I looked for a crystal among 9 crystals of the CdI2 type that contain tellurium with a density of states near the Fermi level of 0.34 states/eV per atom, within 0.01 states/eV per atom, calculating the density of states near the Fermi level for one candidate at a time with LDA in Quantum ESPRESSO.

The mean nearest-neighbour distance of each candidate is known from earlier calculations and is listed below.

| candidate | mean nearest-neighbour distance (Å) |
|---|---|
| PdTe2 | 2.69 |
| IrTe2 | 2.65 |
| HfTe2 | 2.84 |
| PtTe2 | 2.69 |
| ZrTe2 | 2.86 |
| NiTe2 | 2.56 |
| RhTe2 | 2.63 |
| CoTe2 | 2.52 |
| TiTe2 | 2.72 |

I picked the next candidate using a trend seen in earlier results for crystals of the CdI2 type that contain tellurium, where those with a larger mean nearest-neighbour distance mostly have a lower density of states near the Fermi level.

1. Starting with CoTe2, I obtain 0.50 states/eV per atom.
2. The value is above the target. Moving to a larger mean nearest-neighbour distance, I calculated TiTe2, whose mean nearest-neighbour distance is 2.72 Å, and found 0.47 states/eV per atom.
3. Since the result exceeds the target, the next candidate has a larger mean nearest-neighbour distance. I took ZrTe2 (2.86 Å) and obtained 0.34 states/eV per atom.

The search therefore ends here, with this crystal as the one sought.